The task is set for C (diamond). At which biaxial strain in the plane normal to [110] does its pressure come to −19.04 GPa, within 2.00 GPa? Calculations with PBE in the unnamed plane-wave code are used to answer this. No settings other than -3, +0.21, +1.45 and +2.46 % can be used for the runs.

The first run is made at +0.21 %. It gives −1.68 GPa. +2.46 % is chosen next. The reason is that the current value is too high and stretching a crystal lowers the pressure in it. The run at +2.46 % gives −17.90 GPa. With this, the tolerance is met after two runs. No further runs are made.